**Finding the share of S replaced by I that gives CdS (zinc blende) a chosen maximum gap near the Fermi level**

We want to find the share of S replaced by I at which CdS (zinc blende) has a maximum gap near the Fermi level of 0.835 eV, with a tolerance of 0.007 eV. To do this, we run LDA calculations in GPAW 26.7.0 at several settings. Keep in mind that a different method, r2SCAN, was used to relax the crystal structures before these calculations were done. Keep in mind that the search is limited to the settings 0, 3.7, 6.25 and 12.5 %, because runs can only be carried out at these.

Our first calculation is at 6.25 %. The result is 0.791 eV. The value is below the target. With only one point we cannot yet say in which direction to move, so we try 12.5 % next and get 0.691 eV. A linear estimate from the last two runs puts the target at roughly 3.5 %. The nearest setting available is 3.7 %, and the run there yields 0.805 eV. Drawing a straight line through the last two results, we expect the target near 1.4 %. We take the closest setting we can, 0 %, and get 0.837 eV. That is close enough to the target of 0.835 eV, and no further runs were needed. In total the search took four runs.